At which biaxial strain in the (110) plane does the strain normal to the plane of KCl (rock salt) come to -0.84 %, to within 0.20 %? This is answered here by PET-OMAD-S calculations using UPET. Calculations are available only at the settings -2, -1, +1 and +2 %.

Starting at -1 %, the calculation yields 0.78 %. The current value being too high, the next setting is taken on the side indicated by the fact that a crystal that is stretched in a plane usually gets thinner across it. At +2 %, -1.51 % is found.

A straight line through the last two runs reaches the target at about +1.1 %. The nearest available setting, +1 %, gives -0.77 %. With this result inside the tolerance, the search is complete after three runs.